Selecting a crystal with a target maximum zone-centre phonon frequency without LO shift from crystals that contain magnesium

Among 11 crystals that contain magnesium, the search is for a crystal with a maximum zone-centre phonon frequency without LO shift of 760.5 cm⁻¹, within 20.0 cm⁻¹, and the candidates are taken one by one and calculated with PBEsol using GPAW 26.7.0.

For all candidates the mean atomic mass is known in advance, as the following table shows.

| candidate | mean atomic mass (u) |
|---|---|
| LaMg2TaO6 (R-3) | 46.4 |
| SrMgTi2O6 (P4mm) | 30.4 |
| Mg3Sn2S2 (R-3m) | 53.5 |
| Mg4As2Te (P-6m2) | 53.5 |
| MgZnCdTe3 (P3m1) | 97.5 |
| MgZnO2 (R3m) | 30.4 |
| Mg2PCl (P-6m2) | 28.8 |
| Mg4ZnCdO6 (P2/m) | 30.9 |
| MgGeN2 (I-42d) | 31.2 |
| MgSn (rock salt) | 71.5 |
| LiMgAuSn (F-43m) | 86.7 |

Earlier results for crystals that contain magnesium show that those with a higher mean atomic mass mostly have a lower maximum zone-centre phonon frequency without LO shift, and this trend guides the choice of candidates. The search opens with SrMgTi2O6, for which the maximum zone-centre phonon frequency without LO shift comes to 799.9 cm⁻¹. Since this is too high, a crystal with a higher mean atomic mass is taken next: MgGeN2, with a mean atomic mass of 31.2 u, which gives 750.3 cm⁻¹. The search therefore ends with this crystal, which matches the target of 760.5 cm⁻¹ after two runs.